At which biaxial strain in the (110) plane does Zr3HfO8 (P-4m2) reach a density of 7.139 g/cm³, within 0.030 g/cm³? This is determined by calculations with PBEsol in GPAW. The data set contains runs at -1.5, 0, +1.5 and +3 % and at no other settings.

Starting value: 6.970 g/cm³ at +3 %. Value so far: too low. Physically, stretching a crystal usually lowers its density. The search therefore moves to 0 %, with the result 7.306 g/cm³. A straight line through the last two runs reaches the target at about +1.5 %. The nearest available setting is +1.5 %, which gives 7.131 g/cm³. This is within the tolerance, and the search ends.